## Search for the biaxial strain in the (11-20) plane that gives ZrHfN2 (P-6m2) a target mean nearest-neighbour distance

At which biaxial strain in the (11-20) plane does ZrHfN2 (P-6m2) have a mean nearest-neighbour distance of 2.205 Å? A deviation of up to 0.004 Å is accepted. The search uses PET-MAD-S 1.6 calculations run in UPET. Only the settings -3, -1.5, 0, +1.5 and +3 % are available for runs.

A first run at 0 % gives 2.269 Å. The last result was too high. It follows from physics that stretching a crystal usually moves its atoms apart. The search accordingly proceeds to -1.5 %. The run gives 2.237 Å. Drawing a straight line through the last two runs puts the target at about -3.0 %. The run is made at -3 %, as close as possible. It gives 2.207 Å. The condition is fulfilled. No further runs are needed.